The formation energy of Ag2GeS3 (Cmc2_1) depends on the share of Ag replaced by Na. Using r2SCAN in VASP 6.6.1, we search for the setting that brings it to -0.826 eV/atom, within 0.030 eV/atom. Runs are available at 0, 25, 50, 75 and 100 % and at no other settings.

We begin at 50 % and obtain -0.641 eV/atom. The result exceeds the target. With only one run, the direction is not yet known, so 75 % is tried next, giving -0.808 eV/atom. The result falls within the tolerance, and the search stops after two runs.